The aim is to find the biaxial strain in the (001) plane that brings the density of ZrIr3 (Cu3Au type) to 17.619 g/cm³, within a tolerance of 0.010 g/cm³. The calculations are carried out with PBE in SIESTA 5.4.2. The accessible settings are limited to -0.5, 0, +0.5 and +1 %, and the answer is therefore confined to these values.

The first run, at +1 %, gave 17.459 g/cm³.

The present result is too low, and because stretching a crystal usually lowers its density, the appropriate side of the range is clear. The next run, at +0.5 %, returned 17.544 g/cm³.

According to a linear estimate based on the last two runs, the target lies at about +0.06 %. The nearest possible setting is 0 %, and it gave 17.625 g/cm³.

This result falls within the accepted tolerance around the target of 17.619 g/cm³. No further setting was tested.